Search among films with (100) faces that contain oxygen for a target ionisation energy

Among 10 films with (100) faces that contain oxygen, one with an ionisation energy of 7.907 eV is sought. The tolerance is 0.200 eV. Candidates are calculated one after another with HSE06@PBE in GPAW. Atomic positions and cells were relaxed beforehand with r2SCAN. The following table gives the band gap of each candidate. The values come from earlier calculations.

| candidate | crystal structure | film | band gap (eV) |
|---|---|---|---|
| CaSO4(100) | Cmcm | 10.5 Å | 7.47 |
| ZrSiGe2O8(100) | Cmmm | 9.3 Å | 2.73 |
| Al2O3(100) | C2/m | 11.6 Å | 6.28 |
| ZrSeO(100) | P4/nmm | 7.3 Å | 2.20 |
| HfGeO4(100) | Cmmm | 9.7 Å | 2.43 |
| CsRbO2(100) | Imm2 | 4.2 Å | 2.37 |
| MgTaNbO6(100) | P-42_1m | 9.5 Å | 4.84 |
| LaTaSiGeO8(100) | I-4m2 | 10.4 Å | 4.43 |
| RbO(100) | Immm | 4.2 Å | 2.36 |
| CaLaAlO4(100) | I4mm | 9.3 Å | 4.16 |

For films with (100) faces that contain oxygen, earlier results link band gap and ionisation energy. A higher value of one mostly comes with a higher value of the other. The choice of candidates follows this. The first candidate is CaSO4(100). Its ionisation energy comes out as 8.719 eV. The result is too high. So the search turns to a smaller band gap. The choice is Al2O3(100), at 6.28 eV. Its result is 8.249 eV. The straight line through the last two results points to a band gap of about 5.41 eV. The next candidate is MgTaNbO6(100), at 4.84 eV. Its value is 9.141 eV. MgTaNbO6(100) does not follow the rule of thumb. Its result lies further from the target. Clearly the band gap is not the whole story, and the search continues. To lower the result, the search moves to a smaller band gap, choosing CaLaAlO4(100) (4.16 eV). Its result is 5.565 eV. A linear estimate from the last two results gives a band gap of about 4.61 eV. The closest remaining candidate is LaTaSiGeO8(100), with 4.43 eV. Its result is 8.028 eV. The result matches the target of 7.907 eV within the tolerance. The search ends with this crystal.